**Tuning the density of Si7Sn (Pm) by biaxial strain in the (100) plane**

At which biaxial strain in the (100) plane does the density of Si7Sn (Pm) reach 2.909 g/cm³, within 0.007 g/cm³? I answer this question with calculations using PBE in the unnamed plane-wave code. The available data are limited to the settings -0.75, 0, +0.75 and +1.5 %.

The first run, at 0 %, gives 2.963 g/cm³.

It is known that stretching a crystal usually lowers its density. With the current value too high, this points me towards +0.75 %, where the result is 2.926 g/cm³.

I continued in the same direction, to +1.5 %, since the previous step had not gone far enough. The result there is 2.890 g/cm³.

I have to conclude that none of the available settings is within the tolerance. The results for the neighbours +0.75 % and +1.5 % bracket the target of 2.909 g/cm³. Of these, +0.75 % comes closest, giving 2.926 g/cm³. A straight line through the two results would meet the target at roughly +1.10 %.